### Screening of crystals of four elements for a specified transverse speed of sound

Using MACE-MPA-0 in MACE, we calculated the transverse speed of sound for one candidate at a time in order to find which of 11 crystals of four elements reaches 3.8 km/s within 0.1 km/s.

The mean atomic mass of every candidate is known in advance and is given in the following table.

\begin{tabular}{lr}
\hline
candidate & mean atomic mass (u) \\
\hline
Ga2InB2Sb5 (R3m) & 88 \\
ZnBePb2As4 (I-42m) & 99 \\
Li2AlGaO4 (C222\_1) & 22 \\
Sr2HfRuO6 (P4/mmm) & 55 \\
ScNbGe2O8 (I-4) & 34 \\
Hf6NbVN8 (P2/m) & 83 \\
Cu4SiGeO8 (I-4) & 34 \\
NiAu2PdSi4 (Pm) & 84 \\
Y2Sc4As3Te3 (P-1) & 80 \\
Y2TaNbO8 (Pnc2) & 48 \\
AlGa3Au4O8 (P-3m1) & 72 \\
\hline
\end{tabular}

In previous work on crystals of four elements, crystals with a higher mean atomic mass were found for the most part to have a lower transverse speed of sound. This observation informed the order in which candidates were examined. AlGa3Au4O8 was calculated first, with a transverse speed of sound of 2.4 km/s. To raise the value, a candidate with a lower mean atomic mass was selected. Li2AlGaO4, with 22 u, gave 3.9 km/s. As the value lies within the tolerance, this is the crystal sought, found after two runs.